## Finding the share of Al replaced by Cu that gives TiAl (P4/mmm) a chosen mean nearest-neighbour distance

This section searches for the share of Al replaced by Cu that brings the mean nearest-neighbour distance of TiAl (P4/mmm) to 2.764 Å, to within 0.006 Å, using PBEsol calculations in Quantum ESPRESSO 7.5. The choice is limited to 0, 25, 50, 75 and 100 %, since these are the only settings at which runs can be made.

At 75 %, the first run yields 2.697 Å. The value is below the target, and a single run does not show which way to go. A second run at 100 % gives 2.668 Å. A straight line through the last two runs reaches the target at about 17 %. The nearest available setting is 25 %, which gives 2.764 Å. The target, 2.764 Å, is reached within the tolerance, so the search ends.